**Finding the biaxial strain in the (0001) plane that gives RbPb2PBr2 (P-6m2) a set maximum zone-centre phonon frequency without LO shift**

VASP calculations with r2SCAN guide the search. The target is a maximum zone-centre phonon frequency without LO shift of 225.3 cm⁻¹ for RbPb2PBr2 (P-6m2), within 1.0 cm⁻¹. We vary the biaxial strain in the (0001) plane. Our data set gives results at -2, -1, 0, +1 and +2 % only.

At 0 % the calculation gives 219.2 cm⁻¹. The value is too low. One run does not show which way to go, so we try +2 %. It gives 206.4 cm⁻¹. Fit a straight line to the last two points. It predicts the target at about -1.0 %. At -1 %, the nearest setting, we obtain 225.1 cm⁻¹. This meets the target of 225.3 cm⁻¹. The search ends.